# Finding the biaxial strain in the (001) plane at which Si5GeN8 (Pm) reaches a set minimum direct gap

For Si5GeN8 (Pm), the minimum direct gap depends on the biaxial strain in the (001) plane. Runs with GFN1-xTB in tblite 0.8.0 find the biaxial strain in the (001) plane that gives 4.143 eV, within 0.009 eV. Only the settings -1.5, -0.75, 0, +0.75 and +1.5 % can be computed.

The search starts at 0 %. The result is 4.119 eV. The result lies below the target. A second run at +0.75 % is needed to find the direction. It gives 4.047 eV. The step made things worse. At -1.5 %, on the other side, the run gives 4.190 eV. A linear estimate from the last two runs gives about -0.76 %. The run is made at -0.75 %, the nearest setting. Result: 4.162 eV. No setting meets the tolerance. The neighbouring settings -0.75 % and 0 % give results on either side of 4.143 eV. Neither is close enough. The closest is -0.75 %, with 4.162 eV. A straight line between the two results reaches 4.143 eV at about -0.42 %.

The table lists all runs in the order in which they were made.

| strain (%) | minimum direct gap (eV) |
|---|---|
| 0 | 4.119 |
| 0.75 | 4.047 |
| -1.5 | 4.190 |
| -0.75 | 4.162 |